We search for the pressure at which the volume per atom of Bi (Pm-3m) equals 32.389 Å³ within 0.080 Å³, using r2SCAN+rVV10 in VASP. Runs can only be done at 0, 1, 2 and 3 GPa. Nothing in between is available.

The first run, at 0 GPa, gives 34.034 Å³. The value so far is too high. Since pressure lowers the volume per atom, the next run moves to 1 GPa, which gives 33.439 Å³.

Joining the last two results by a straight line gives about 2.8 GPa for the target. At 3 GPa, the nearest setting, the result is 32.396 Å³. This lies within the tolerance, and the search ends.